Finding the biaxial strain in the (0001) plane that gives Mg3CdTeS3 (P3m1) a chosen minimum direct gap

The aim is to find the biaxial strain in the (0001) plane at which Mg3CdTeS3 (P3m1) has a minimum direct gap of 1.433 eV, within 0.020 eV. The runs were made with r2SCAN in GPAW 26.7.0. The choice is limited to -1, 0, +1 and +2 %, since these are the only settings at which runs can be made.

Starting at 0 %, the calculation gives 1.481 eV. This lies above the target. To see which way the value moves, a second run is made at +1 %, which gives 1.549 eV. A linear estimate from the last two results places the target near -0.7 %, so the next run is at -1 %, the closest setting. It gives 1.405 eV. Between -1 % and 0 %, two neighbouring settings, the result passes the target of 1.433 eV, yet neither run lands within the tolerance. The best available setting is -1 %, which gives 1.405 eV. Joining the two results with a straight line suggests about -0.6 %.